### Finding a crystal with a specified Debye temperature among crystals that contain lanthanum

Among 10 crystals that contain lanthanum, we seek one with a Debye temperature of 389.34 K within 7.00 K. The calculations use PET-OMat-S as implemented in UPET, one candidate at a time.

For each candidate, the mean nearest-neighbour distance is known from previous calculations. These values are shown below.

| candidate | structure | mean nearest-neighbour distance (Å) |
|---|---|---|
| La2TiRuO6 | R-3 | 2.074 |
| SrLaFe2O5 | P4/mmm | 2.146 |
| LaMnBiAs | I4/mmm | 2.894 |
| La2MoO6 | P-31m | 2.060 |
| Ba2LaFeO6 | Fm-3m | 2.177 |
| La3Zn2Tl | P-3m1 | 3.288 |
| La2ScTiO6 | Pm | 2.062 |
| La2AlGaO6 | P4/mmm | 2.071 |
| La2Mg17 | R-3m | 3.049 |
| La3LuS4 | Pm-3m | 2.887 |

Previous results on crystals that contain lanthanum indicate that the Debye temperature is mostly lower where the mean nearest-neighbour distance is larger. The search relies on this trend. The search begins with La3Zn2Tl. Its Debye temperature is 166.70 K. Since the value is below the target, we try SrLaFe2O5, with a smaller mean nearest-neighbour distance of 2.146 Å. This gives 413.22 K. The last two results define a straight line. It meets the target at a mean nearest-neighbour distance of roughly 2.257 Å. We take Ba2LaFeO6 (2.177 Å), the nearest candidate left, and obtain 388.15 K. This lies within the tolerance, so this crystal is the one looked for.